Here we search 9 crystals of space group Cmm2 that contain carbon for a density of states near the Fermi level of 0.36 states/eV per atom within 0.02 states/eV per atom. We run PBE calculations in GPAW, one candidate after the other.

Earlier calculations provide the volume per atom for all candidates, listed here.

\begin{tabular}{lr}
\hline
candidate & volume per atom (Å³) \\
\hline
HfSi3Ge2C2 & 16.468 \\
Ta2NbMoC4 & 11.301 \\
Hf2NbMoC4 & 12.058 \\
TaSi3Ge2C2 & 15.930 \\
Zn3Cd3Te2C2 & 20.586 \\
NbW2MoC4 & 10.730 \\
Si3Ge2PbC2 & 17.390 \\
Si3Ge2SnC2 & 16.704 \\
Ti2NbMoC4 & 10.935 \\
\hline
\end{tabular}

For crystals of space group Cmm2 that contain carbon, earlier results give a useful rule: the volume per atom and the density of states near the Fermi level mostly move in opposite directions, so a larger volume per atom points to a lower density of states near the Fermi level. We let this guide the search.

1. We begin with Si3Ge2PbC2, which gives 0.32 states/eV per atom.
2. To bring the result up, we pick a crystal with a smaller volume per atom, namely Si3Ge2SnC2 at 16.704 Å³. The calculation gives 0.22 states/eV per atom.
3. The result for Si3Ge2SnC2 moved away from the target, against the rule of thumb. So volume per atom is not all that counts, and we carry on with the search. We fell short, so next comes TaSi3Ge2C2, whose volume per atom of 15.930 Å³ is smaller. Its result is 0.37 states/eV per atom.

That is within the tolerance, so this crystal is the one we wanted.